Finding the biaxial strain in the (11-20) plane that gives YSc3In4N8 (P3m1) the wanted band gap

This search looks for the biaxial strain in the (11-20) plane that gives YSc3In4N8 (P3m1) a band gap of 1.229 eV, within 0.010 eV. All runs use r2SCAN in VASP 6.6.1. Only a fixed set of settings is available for runs, namely -3, -2, -1 and 0 %.

Our first run is at 0 %, with a result of 1.327 eV. With the first run at one end of the range and its value too high, the remaining choices all lie on one side. Running −2 % gives 1.190 eV. The last two runs, joined by a straight line, point to about −1.4 %. So we take −1 %, the closest available setting, which gives 1.265 eV. Between the neighbouring settings −2 % and −1 %, the result passes 1.229 eV, but neither run is close enough to count. The best we have is −1 %, with 1.265 eV. If the result changed linearly between the two, the target would be reached at about −1.5 %.